The search concerned 9 crystals that contain antimony. A Young's modulus of 116.86 GPa, with a tolerance of 6.00 GPa, was to be found, and the candidates were calculated one at a time at the PET-OMat-S level with UPET. Values of mean nearest-neighbour distance from earlier calculations are collected below for all candidates.

| candidate | structure | mean nearest-neighbour distance (Å) |
|---|---|---|
| Ca4NbSbS8 | C2/m | 2.58 |
| B8BiSb3As4 | I-4m2 | 2.17 |
| Al2Sb6PN7 | Cm | 2.07 |
| Al3BSbAs2P | Amm2 | 2.27 |
| Sr2MgCd3Bi2Sb2 | Cm | 3.04 |
| Co2Pt2SnSb | R3m | 2.63 |
| Al2Ga4Sb3P3 | Pm | 2.46 |
| CoOsSb4 | P2/m | 2.58 |
| Na6SbPTe8 | Amm2 | 2.87 |

Earlier results for crystals that contain antimony show that those with a larger mean nearest-neighbour distance mostly have a lower Young's modulus. This is used to guide the choice of candidates.

For Al2Ga4Sb3P3, calculated first, the result was 84.54 GPa. A result below the target was obtained, so Al3BSbAs2P was selected, having a smaller mean nearest-neighbour distance of 2.27 Å. The calculation gave 116.22 GPa. This crystal is therefore the one that was sought, and the search is ended.